Which of 9 crystals of space group R-3m comes to a minimum direct gap of 1.2 eV, give or take 0.1 eV? To find out, HSE06 calculations in the unnamed plane-wave code are run for one candidate at a time. The geometries are taken from an earlier relaxation carried out with r2SCAN.

For each candidate, the table gives the mean atomic mass, which is known in advance.

| candidate | mean atomic mass (u) |
|---|---|
| Zr4HfO10 | 46.89 |
| Si3Ge2 | 45.90 |
| HfGe5N8 | 46.69 |
| GeSn4Te5 | 118.55 |
| GePb4Te5 | 153.94 |
| CsCd4P3 | 84.43 |
| KYS2 | 48.03 |
| SiGe | 50.36 |
| NaCoO2 | 28.48 |

Earlier results for crystals of space group R-3m show that those with a higher mean atomic mass mostly have a smaller minimum direct gap, and this guides the choice of candidates.

First to be calculated is Si3Ge2, which comes out at 1.5 eV.

The value is too high, which points to a higher mean atomic mass. The next choice, KYS2 at 48.03 u, yields 4.1 eV.

Contrary to the rule of thumb, KYS2 took the result further from the target, which shows that the mean atomic mass does not decide the matter alone. The search goes on. Since the result lies above the target, the next candidate should have a higher mean atomic mass. The crystal CsCd4P3, with 84.43 u, gives 0.6 eV.

The value is too low, which points to a lower mean atomic mass. The next choice, SiGe at 50.36 u, yields 1.2 eV.

This result lies within the tolerance, and the crystal is the one sought.